## Finding the pressure that sets the lattice parameter a of ZrHfGa2P4F2 (Imm2)

We wish to know the pressure at which the lattice parameter a of ZrHfGa2P4F2 (Imm2) comes to 3.7678 Å, give or take 0.0050 Å. Calculations with r2SCAN, carried out in the unnamed plane-wave code, will settle the question. Only the settings 0, 2, 4 and 6 GPa can be computed. Intermediate values are not available.

At 0 GPa the calculation gives 3.8444 Å.

As the current value is too high and pressure usually shortens the lattice parameters, the search moves to 2 GPa. This gives 3.8074 Å.

Drawing a straight line through the two most recent results, we expect the target near 4.1 GPa. We therefore run at 4 GPa, the closest setting to hand, and obtain 3.7793 Å.

We moved in the right direction but fell short, and the next run is therefore at 6 GPa. It yields 3.7551 Å.

The target of 3.7678 Å lies between the results for 4 GPa and 6 GPa, which are neighbouring settings, but neither result is within the tolerance. The closer of the two is 4 GPa, with 3.7793 Å. A straight line between the two results reaches the target at about 5.0 GPa.